We search 8 crystals that contain indium for an estimated Vickers hardness of 4.4 GPa, within 0.2 GPa, and calculate the estimated Vickers hardness for one candidate at a time with SevenNet-l3i5+D3(BJ) in SevenNet. Each candidate's volume per atom is known from earlier calculations. The values are as follows.

| candidate | volume per atom (Å³) |
|---|---|
| GaInN2 (P3m1) | 13.588 |
| GaInP2 (P3m1) | 22.778 |
| Ga3In2N5 (R3m) | 13.182 |
| AlGaIn6N8 (Pm) | 14.545 |
| InAlSb2 (I-42d) | 31.872 |
| Ga3In4As7 (R3m) | 26.135 |
| Al3In5As4P4 (Cm) | 24.753 |
| AlIn2N3 (P3m1) | 13.950 |

The choice follows a trend from earlier results. In crystals that contain indium, the estimated Vickers hardness is mostly lower when the volume per atom is larger.

For the first candidate, Ga3In2N5, we obtain 10.0 GPa. Since the last value is too high, the next candidate is Al3In5As4P4, with a larger volume per atom of 24.753 Å³. We obtain 4.5 GPa. The result falls within the tolerance, so this is the crystal the search is after.